Using PBEsol in Quantum ESPRESSO, the minimum direct gap was calculated for one candidate at a time, to find which of 10 crystals that contain aluminium reaches 0.51 eV, within 0.09 eV. Earlier calculations give the following values of formation energy for the candidates.

```
candidate   structure  formation energy (eV/atom)
ScAl2N3         I-4m2                       -1.49
Al6PN5             Cm                       -1.18
Y2ScAlO6        P-6m2                       -3.48
ScAl2Ga3N6       P3m1                       -1.05
Al7Sb2As5         R3m                       -0.32
Al4GaP5           R3m                       -0.54
AlBAs2             Cm                        0.14
AlGa2P2N         Imm2                       -0.45
AlCdAsSe          R3m                       -0.49
Al2Ga6As7P       P3m1                       -0.34
```

Earlier results for crystals that contain aluminium show that those with a higher formation energy mostly have a smaller minimum direct gap. This guides the choice of the next candidate.

Starting with ScAl2Ga3N6, the calculated minimum direct gap is 2.62 eV. Above the target, so the search turns to a higher formation energy. For AlBAs2, with a formation energy of 0.14 eV/atom, the result is 0.44 eV. This crystal meets the target of 0.51 eV and is the one we wanted. The search took two runs.